At which biaxial strain in the (001) plane does the minimum optical phonon frequency of WSi2 (I4/mmm) reach 268 cm⁻¹, within 1 cm⁻¹? Calculations with PET-OMat-S in UPET 0.3.1 answer this. Calculations can be done at -1.5, -1, -0.5 and 0 % and at no other setting.

At 0 %, the first run gives 255 cm⁻¹. A value that is too low at the outermost setting leaves a single direction open. The search therefore continues with -1 % and obtains 266 cm⁻¹.

The last step went the right way but not far enough, so the next run is at -1.5 %, further on. It gives 272 cm⁻¹. The search ends without a setting within the tolerance. Between -1.5 % and -1 %, which are adjacent, the result crosses 268 cm⁻¹, and -1 % comes closest with 266 cm⁻¹. Interpolating linearly between them gives roughly -1.17 %.